Which of 13 crystals that contain lithium has a minimum direct gap of 3.553 eV, within 0.200 eV? The minimum direct gap was calculated with rSCAN in GPAW, one candidate at a time.

The table lists the formation energy of the candidates, as obtained in earlier calculations.

| candidate | structure | formation energy (eV/atom) |
|---|---|---|
| NaLi7O4 | P-43m | -1.816 |
| CsLiSe | P4/nmm | -1.347 |
| Li2S | antifluorite | -1.514 |
| LiGaS2 | I-42d | -1.207 |
| LiH | rock salt | -0.469 |
| Li3SbS4 | I-43m | -0.864 |
| RbLiSe | P4/nmm | -1.358 |
| Li6AsClO5 | F-43m | -2.007 |
| LiScF4 | R-3m | -3.797 |
| KLiSe | P4/nmm | -1.389 |
| Li7AgO4 | P-43m | -1.606 |
| LiF | rock salt | -3.154 |
| LiAlSi | half-Heusler | -0.265 |

For crystals that contain lithium, previous calculations suggest a simple rule: where the formation energy is higher, the minimum direct gap is mostly smaller. The next candidate is picked accordingly. A first calculation for Li6AsClO5 yields a minimum direct gap of 4.595 eV. That is too high, so a crystal with a higher formation energy comes next: Li2S, with a formation energy of -1.514 eV/atom. It gives 4.856 eV. Here Li2S moved the result away from the target, against expectation from the rule of thumb. The formation energy alone does not settle it, and we go on. Since the value is too high, the next candidate should have a higher formation energy. That is Li3SbS4, at -0.864 eV/atom, and it yields 2.340 eV. A straight line through the last two results puts the target at a formation energy of about -1.177 eV/atom. Of the crystals left, LiGaS2 comes nearest (-1.207 eV/atom), and it gives 3.541 eV. So this is the crystal we were after, and no further candidates need checking.